Exercise: which of 12 crystals of three elements has a mean nearest-neighbour distance of 2.64 Å, within 0.04 Å? The mean nearest-neighbour distance is calculated with LDA in VASP, one candidate at a time. Each candidate comes with a known mean atomic mass, shown in the table.

```
candidate  structure  mean atomic mass (u)
FeCoNi          C2/m                  57.8
PtRh2Ru3        P3m1                 117.4
Li2AgPb        F-43m                  82.2
NbPI           P-6m2                  83.6
Ge2N2O        Cmc2_1                  37.9
Si3Ge4Sn        Amm2                  61.7
HfTi3Si4      P2_1/m                  54.3
GaAlN2           R3m                  31.2
CoPdSi4       P4/mmm                  46.3
HfMoO5            Pm                  50.6
MnFe2Co2        I4mm                  56.9
AuHgPd2      Heusler                 152.6
```

For crystals of three elements, earlier results link the two properties: a higher mean atomic mass mostly comes with a larger mean nearest-neighbour distance. This tells us which candidate to try.

The search begins with HfTi3Si4, which gives 2.47 Å. The result lies below the target. So we turn to Si3Ge4Sn, which has a higher mean atomic mass of 61.7 u. Its value is 2.42 Å. For Si3Ge4Sn the value moved the wrong way. The rule of thumb fails here. The mean atomic mass alone does not decide the result. We continue. We are too low. A crystal with a higher mean atomic mass should help. NbPI has 83.6 u and gives 2.65 Å. This is the crystal sought. We found it after three runs.